The aim here is to find the share of Nb replaced by Ta at which Rb2KNb3O9 (P3m1) attains a formation energy of -2.728 eV/atom, to within 0.007 eV/atom. The answer comes from calculations with r2SCAN, run in the unnamed code. Calculations are available only at the following settings: 0, 33.3, 66.7 and 100 %.

At 66.7 %, the starting point, the calculation returns -2.814 eV/atom. The result is too low. To learn which way the value moves, a second calculation is made at 0 %, which returns -2.725 eV/atom. The value is acceptably close to -2.728 eV/atom, and no further runs are required.